# Finding a target maximum zone-centre phonon frequency without LO shift among crystals that contain molybdenum

My aim was to find a crystal among 11 crystals that contain molybdenum with a maximum zone-centre phonon frequency without LO shift of 355 cm⁻¹, allowing a deviation of 5 cm⁻¹. Each candidate was calculated separately with r2SCAN+D3(BJ)-ATM in the unnamed code.

The table below lists the volume per atom of each candidate, taken from earlier calculations.

```
candidate,structure,volume per atom (Å³)
TaMoS4,P-6m2,18.907
NbMoS4,P-6m2,18.884
NbReMoS6,Cm,18.372
WMoSe4,P-6m2,20.790
MoS2,P6_3/mmc,18.147
WMo3S8,Cm,18.143
Mo4Te3Se5,Pm,22.766
WMoSeS3,P3m1,18.791
WMoSe4,Pmmn,20.799
WMoS4,P-6m2,18.171
MoTeSe,R3m,23.090
```

For crystals that contain molybdenum, earlier results suggest that the maximum zone-centre phonon frequency without LO shift is mostly lower when the volume per atom is larger. I used this rule to pick candidates. For TaMoS4, the first candidate, I got a maximum zone-centre phonon frequency without LO shift of 454 cm⁻¹. Because the result was too high, I looked for a larger volume per atom and chose Mo4Te3Se5 at 22.766 Å³. I got 336 cm⁻¹. To bring the result up, I went to WMoSe4 (Pmmn), which has a smaller volume per atom (20.799 Å³). Its result was 343 cm⁻¹. Because the result was too low, I looked for a smaller volume per atom and chose WMoSe4 (P-6m2) at 20.790 Å³. I got 355 cm⁻¹. This crystal is the one I was looking for, so the search ended there.